Which share of Ca replaced by Mg gives CaF2 (fluorite) a density of 3.256 g/cm³, to within 0.010 g/cm³? PET-MAD-S 1.6 runs in UPET settle this. Runs are possible only at the following settings: 0, 25, 50, 75 and 100 %.

The search starts at 100 %, which gives 3.482 g/cm³. The value from the first run, taken at an end of the range, is too high. This leaves the settings on one side only, and 50 % comes next, giving 3.324 g/cm³.

A linear estimate from the last two runs gives about 28 %. The next run uses the nearest setting, 25 %, and gives 3.263 g/cm³. This lies within the tolerance of the target, so no further run is needed. Total: three runs.